The mean nearest-neighbour distance of NbC (rock salt) as a function of share of Nb replaced by W

This section follows a search for the share of Nb replaced by W at which the mean nearest-neighbour distance of NbC (rock salt) equals 2.2008 Å within 0.0030 Å, using LDA in SIESTA. The calculations can only be run at the following settings: 0, 25, 50, 75 and 100 %.

The first run, at 50 %, gives 2.1846 Å.

That is too low, and a single run does not show which way to move, so a second run follows at 0 %. It gives 2.2166 Å.

From a straight line through the two latest points, the target should lie near 25 %. The closest setting available, 25 %, yields 2.2016 Å.

This result is close enough to the target of 2.2008 Å, and the search stops after three runs.